**Finding the right strain along [110] under uniaxial stress for the mean nearest-neighbour distance of SrScB4C4 (P4/m)**

We looked for the strain along [110] under uniaxial stress that brings the mean nearest-neighbour distance of SrScB4C4 (P4/m) to 1.733 Å, with a tolerance of 0.001 Å, using PBEsol in VASP. The calculations could be done at -3, -2, -1 and 0 % only.

The first run, at 0 %, gives 1.753 Å. Our current value is too high. From physics we expect that stretching a crystal usually moves its atoms apart. Following that, we chose -1 %, and it gave 1.746 Å.

The linear estimate from the last two runs is about -2.9 %. We used -3 %, the nearest available setting, which gives 1.733 Å. This is close enough to 1.733 Å, and we are done after three runs.